# Tuning the density of Zr2Hf3Se10 (P-3m1) by biaxial strain in the (0001) plane

For Zr2Hf3Se10 (P-3m1), the question was at which biaxial strain in the (0001) plane its density would equal 6.796 g/cm³, to within 0.009 g/cm³. Runs with MACE-MPA-0+D3(BJ) in MACE 0.3.16 were made to answer it. Runs could be performed only at -0.5, 0, +0.5 and +1 %.

The first run, at 0 %, gave 6.910 g/cm³. Because stretching a crystal usually lowers its density, and the value obtained so far was too high, the appropriate next setting was +1 %. It gave 6.793 g/cm³. This met the target within the tolerance, which concluded the search.